Here the task is to find the pressure that brings the Fermi velocity of Ag (P6_3/mmc) to 13.830 ×10⁵ m/s, with a tolerance of 0.007 ×10⁵ m/s. The runs are done with LDA in CP2K 2026.2. Keep in mind that the only settings I am able to compute are 0, 2.5, 5 and 7.5 GPa.

Starting at 7.5 GPa, I find 13.873 ×10⁵ m/s.

My first run used a setting at one end of the range, and the value came out too high. That leaves settings on one side only, so I try 2.5 GPa next, which gives 13.783 ×10⁵ m/s.

If the value changed linearly, the target would be reached at about 5.1 GPa. The closest available setting is 5 GPa. It gives 13.831 ×10⁵ m/s.

This is near enough to 13.830 ×10⁵ m/s, and the search is finished.